Locating the biaxial strain in the (010) plane that sets the mean nearest-neighbour distance of PdPt2IrSi4 (Pm)

We searched for the biaxial strain in the (010) plane at which the mean nearest-neighbour distance of PdPt2IrSi4 (Pm) equals 2.4164 Å to within 0.0010 Å. All runs used PBEsol as implemented in VASP. Calculations are available only at -1, 0, +1 and +2 %.

The initial run at −1 % resulted in 2.4077 Å.
So far the result is too low. It is known that stretching a crystal usually moves its atoms apart. The search therefore moves to +1 %. There the value is 2.4198 Å.
A linear estimate from the last two runs places the target near +0.4 %. We used the nearest available setting, 0 %, and obtained 2.4135 Å.
The search ends without a suitable setting. The neighbouring settings 0 % and +1 % bracket the target of 2.4164 Å. Both results lie outside the tolerance. The nearer result is 2.4135 Å, obtained at 0 %. Linear interpolation places the target at about +0.5 %.